### A target Young's modulus among crystals of space group P6_3/mcm

I have 9 crystals of space group P6_3/mcm to choose from and want one with a Young's modulus of 187.2 GPa, within 4.0 GPa. The Young's modulus is calculated with MACE-MPA-0 in MACE 0.3.16, candidate by candidate.

The following table lists the volume per atom for every candidate, as known from earlier calculations.

```
candidate  volume per atom (Å³)
Zr5Bi3P                    22.1
Hf3Ta2Al3                  18.7
Zr3Ta2Si3                  17.8
Nb5C6                      12.1
Sc5PtSb3                   21.7
Nb5P6                      16.4
Zr5Bi3Sb                   23.4
Nb3W2Si3                   15.6
Zr5Bi3As                   22.4
```

Among crystals of space group P6_3/mcm, a larger volume per atom mostly goes with a lower Young's modulus, as earlier results show. This tells me which candidate to try. First I calculate Zr5Bi3P, which gives 162.2 GPa. Since the value is too low, I choose a crystal with a smaller volume per atom, namely Sc5PtSb3 at 21.7 Å³. Its result is 101.4 GPa. The rule of thumb fails for Sc5PtSb3: its result lies further from the target. So the volume per atom is only part of the picture, and I keep searching. To bring the value up, I go to a crystal with a smaller volume per atom: Nb5P6 (16.4 Å³). It gives 185.1 GPa. With this crystal I have found the one with 187.2 GPa, after three runs in all.